## MgZnO2 (P-4m2): finding the biaxial strain in the (100) plane that gives a chosen volume per atom

The question is which biaxial strain in the (100) plane gives MgZnO2 (P-4m2) a volume per atom of 11.49 Å³, to within 0.03 Å³. I answered it with SCAN calculations in VASP 6.6.1. Runs are only available at -2, -1, 0, +1 and +2 %.

Starting at 0 %: 11.75 Å³.

Stretching a crystal usually gives it more volume. With the current value too high, that points to -1 %, and the run there gives 11.61 Å³.

Drawing a straight line through the last two results gives about -1.9 %. At -2 %, the closest setting, the result is 11.48 Å³.

That is close enough, so the search stops after three runs.